Among 13 crystals that contain lithium, one with a mean nearest-neighbour distance of 2.1488 Å (tolerance 0.0300 Å) is sought. Candidates are calculated one after the other with PBEsol in VASP 6.6.1.

Each candidate's mean atomic mass, which is known beforehand, is given below.

| candidate | mean atomic mass (u) |
|---|---|
| Li4SiSnP4 (Amm2) | 29.85 |
| NaLi2F3 (P2_1/m) | 15.64 |
| Li2NbBiSe6 (R-3) | 78.96 |
| Li3La3Si4 (Amm2) | 54.99 |
| Li3PO4 (Pnma) | 14.47 |
| KLiTaNbO6 (F-43m) | 41.59 |
| KLiO (I4/mmm) | 20.68 |
| LiAgTe (Pnma) | 80.80 |
| Li4HgP2 (R-3m) | 41.47 |
| Li4Ti2SiPbO10 (P-4m2) | 28.82 |
| Li3BiO4 (I-43m) | 36.72 |
| KLiTaNbO6 (C2) | 41.59 |
| NaLiB2Br8 (Amm2) | 57.57 |

Earlier results for crystals that contain lithium show that those with a higher mean atomic mass mostly have a larger mean nearest-neighbour distance. This guides the choice of the next candidate. A first calculation, for Li3PO4, yields 1.6907 Å. This is too low, so a crystal with a higher mean atomic mass is next: KLiTaNbO6 (F-43m), whose mean atomic mass is 41.59 u. It gives 2.1422 Å. Since this is within the tolerance of the target, no further crystals need to be examined.